This search targets a minimum optical phonon frequency of 288.06 cm⁻¹, within 0.50 cm⁻¹, for NiSi2 (fluorite), varying the biaxial strain in the (001) plane. All runs use PBE in VASP. Calculations are available only at the following settings: -0.75, 0, +0.75 and +1.5 %.

The first run, at 0 %, gives 296.80 cm⁻¹.

Being too high, and with the direction not yet known from one run, the result calls for a second run at +0.75 %. This gives 292.92 cm⁻¹.

The linear estimate from the last two runs is about +1.69 %. The run is made at +1.5 %, the nearest available setting, and gives 288.37 cm⁻¹.

This is within the tolerance, and the search was stopped after three runs.

For reference, the runs are tabulated below in the order in which they were made.

<table>
<tr><th>strain (%)</th><th>min. optical phonon at Γ (cm⁻¹)</th></tr>
<tr><td>0</td><td>296.80</td></tr>
<tr><td>0.75</td><td>292.92</td></tr>
<tr><td>1.5</td><td>288.37</td></tr>
</table>